Tuning the minimum direct gap of GaInO3 (P6_3/mmc) by biaxial strain in the (11-20) plane

Runs with LDA in VASP 6.6.1 are used to find the biaxial strain in the (11-20) plane at which GaInO3 (P6_3/mmc) reaches a minimum direct gap of 2.190 eV. A deviation of up to 0.010 eV is accepted. The settings available for runs are -4.5, -3, -1.5 and 0 %, and no others.

The first run, at 0 %, gives 1.982 eV. The first run sat at the edge of the available settings. Its value came out too low. All remaining candidates lie on one side, and -1.5 % is next. It yields 2.100 eV. A straight line through the two latest points suggests -2.6 %. Running at -3 %, as close as the settings allow, gives 2.195 eV. This result meets the target. The search stops after three runs.